**Determination of the biaxial strain in the (11-20) plane at which AlIn2P3 (P3m1) attains a specified minimum direct gap**

This entry documents a search for the biaxial strain in the (11-20) plane at which AlIn2P3 (P3m1) attains a minimum direct gap of 1.39 eV (tolerance 0.04 eV), using G0W0@PBE in ABINIT. Structural relaxation was carried out separately, with PBE, before the properties were computed. Results exist for the settings -1, 0, +1 and +2 % only. Intermediate settings were not computed.

The run at 0 %, the first of the series, gives 1.69 eV. The value is higher than required. A second run, at −1 %, is needed to see which way it changes, and it gives 1.75 eV.

As the previous step increased the distance from the target, the next run is at +2 %, on the opposite side. It yields 1.31 eV. From the last two points, a linear estimate puts the target at roughly +1.5 %. The nearest setting is +1 %, where the result is 1.51 eV. The search ends without a match. Settings +1 % and +2 % are neighbours, and their results bracket 1.39 eV, yet both fall outside the tolerance. Linear interpolation places the target at roughly +1.6 %. The nearest result is that of +2 %, namely 1.31 eV.

The following table gives all runs described above, in the order in which they were made.

```
strain (%)  minimum direct gap (eV)
0                              1.69
−1                             1.75
2                              1.31
1                              1.51
```